Among 9 crystals that contain magnesium, find one with a formation energy of -1.961 eV/atom (tolerance 0.070 eV/atom). Calculations: MACE-MPA-0+D3(BJ) in MACE 0.3.16, one candidate per run.

Each candidate's volume per atom, from earlier calculations:

```
candidate    structure  volume per atom (Å³)
Mg3ZnO4           C2/m                   9.5
MgSnO2          P2_1/m                  15.6
MgCd2Te2Se          Cm                  32.1
MgZn3CdSe5         R3m                  24.6
MgZnO2          Pna2_1                  12.0
MgGeO3            Cmcm                   9.2
MgZn2GaInO6         Pm                  12.1
MgZn2Se3          P3m1                  24.0
MgO           wurtzite                  11.8
```

The choice uses a trend from earlier results for crystals that contain magnesium: where the volume per atom is larger, the formation energy is mostly higher too.

Starting with MgCd2Te2Se: -0.592 eV/atom.

Above the target. A smaller volume per atom is tried with MgSnO2 (15.6 Å³), which gives -2.000 eV/atom.

This crystal fits, so the search stops.